At which biaxial strain in the (0001) plane does the volume per atom of GaIn3Te2Se2 (P3m1) come to 31.323 Å³, to within 0.060 Å³? Calculations with PBE+D3(BJ) in VASP are used to find out. Calculations are available only at the following settings: -1.6, -0.8, 0, +0.8 and +1.6 %.

At 0 %, the calculated value is 30.737 Å³.

So far the value is too low. It is known that stretching a crystal usually gives it more volume. The next setting is therefore +0.8 %, which gives 31.032 Å³.

A straight line through the last two points meets the target at about +1.59 %, so the next run is at +1.6 %, the nearest available setting. It gives 31.339 Å³.

The deviation from the target is within the tolerance, which ends the search.